## Which of the crystals that contain aluminium had the wanted formation energy

Which of 10 crystals that contain aluminium had a formation energy of −0.58 eV/atom, within 0.10 eV/atom? The formation energy was calculated for one candidate at a time with PBE in SIESTA.

For each candidate, the volume per atom was known from previous calculations. These values are collected in the following table.

| candidate | volume per atom (Å³) |
|---|---|
| LuSc2AlO6 (R3) | 11.59 |
| AlGaAsN (P-6m2) | 17.63 |
| Al3CoCu (P3m1) | 14.37 |
| CaAl2Ga2 (C2/m) | 21.07 |
| AlGa4InN6 (Cm) | 12.39 |
| Al4Ni3Ag (Cmmm) | 13.26 |
| AlGaSbP (Pmm2) | 25.56 |
| KAlAgF5 (Pmmm) | 15.69 |
| Al2CuAg (P-3m1) | 17.61 |
| Al2Ga2Sb3As (Pm) | 28.92 |

For crystals that contain aluminium, earlier results suggested that a larger volume per atom usually meant a higher formation energy, so the search followed that lead.

1. The calculation for Al3CoCu, the first candidate, gave −0.40 eV/atom.
2. The value was too high, pointing to a smaller volume per atom. The next candidate, Al4Ni3Ag with 13.26 Å³, gave −0.47 eV/atom.
3. Too high, and the search moved to a smaller volume per atom, choosing AlGa4InN6 (12.39 Å³), which gave −0.64 eV/atom.

The match was close enough to −0.58 eV/atom, and the search among the crystals ended with this one.